**Finding the biaxial strain in the (10-10) plane at which AlCu (R-3m) reaches a given density**

Using EAM in LAMMPS 22 Jul 2025, we search for the biaxial strain in the (10-10) plane at which the density of AlCu (R-3m) lies within 0.004 g/cm³ of 5.616 g/cm³. Runs are available only at -0.5, 0, +0.5 and +1 %, and no intermediate settings may be used.

The first run, at -0.5 %, gives 5.645 g/cm³. At this stage the value is too high. It is known that stretching a crystal usually lowers its density, and so the setting +0.5 % should bring the value closer to the target. The run gives 5.591 g/cm³. A straight line through the last two runs reaches the target at about +0.04 %. The nearest available setting is 0 %, and it gives 5.618 g/cm³. Since this is close enough to the target of 5.616 g/cm³, no further runs are needed.